**Which pressure gives Ba2Na2H3F3 (P-4m2) the right volume per atom**

We want to find the pressure at which Ba2Na2H3F3 (P-4m2) has a volume per atom of 14.1 Å³, give or take 0.1 Å³. To get there, we run PBEsol in GPAW 26.7.0. We can only run it at 0, 3, 6 and 12 GPa, so those are the settings to pick from.

Starting at 0 GPa, we get 15.0 Å³. We know that pressure lowers the volume per atom. With the current value too high, the sensible next step is 3 GPa, and that gives 14.1 Å³. So 3 GPa is the answer, with 14.1 Å³. That took two runs.